For Be3CS (P3m1), we want the biaxial strain in the (0001) plane that gives a mean nearest-neighbour distance of 1.865 Å within 0.002 Å. Calculations with PBE+D3(BJ) in Quantum ESPRESSO settle this. Runs are possible only at the following settings: -3.6, -2.4, -1.2 and 0 %.

At 0 %, the first result is 1.903 Å. So far the result is too high, and stretching a crystal usually moves its atoms apart. That points to −2.4 % as the next setting. It gives 1.877 Å. A straight line through the two latest results hits the target at about −3.5 %. The closest setting is −3.6 %, with a result of 1.865 Å. That is close enough to the target of 1.865 Å, and the search stops.

The runs described above are listed here in the sequence in which they were done.

```
strain (%)  mean nearest-neighbour distance (Å)
0                                         1.903
−2.4                                      1.877
−3.6                                      1.865
```